### Choice of share of Cu replaced by Ag for a required lattice parameter b in Mg3Cu5 (C222)

This memo tracks a search on Mg3Cu5 (C222). The share of Cu replaced by Ag is varied until the lattice parameter b is 8.1910 Å within 0.0400 Å. All runs use PBEsol in VASP 6.6.1. The run grid is fixed at 0, 40, 60, 80 and 100 %. Points between these settings cannot be run.

At 60 %, the first calculation gives 8.4927 Å. The value is above target. To find the direction, we run at 0 %. Result: 7.8971 Å. A linear estimate puts the target near 30 %. The run at 40 %, the nearest available, gives 8.1659 Å. The target was 8.1910 Å. This result is within the tolerance, so the search stops.